This section describes a search for the biaxial strain in the (100) plane at which the calculated mean nearest-neighbour distance of ZrPtS4 (P2/m) equals 2.4210 Å within 0.0006 Å. All runs used LDA as implemented in SIESTA. Runs are available at -4.5, -3, -1.5 and 0 % and at no other settings.

Starting at -3 %, we obtain 2.4228 Å.

The current value is too high. As stretching a crystal usually moves its atoms apart, the appropriate next setting is -4.5 %, and this yields 2.4197 Å. Neither -4.5 % nor -3 %, which are neighbours among the available settings, gives a result within the tolerance, although the target of 2.4210 Å lies between the two. The closer is -4.5 %, at 2.4197 Å. A straight-line estimate between the two results places the target at approximately -3.9 %.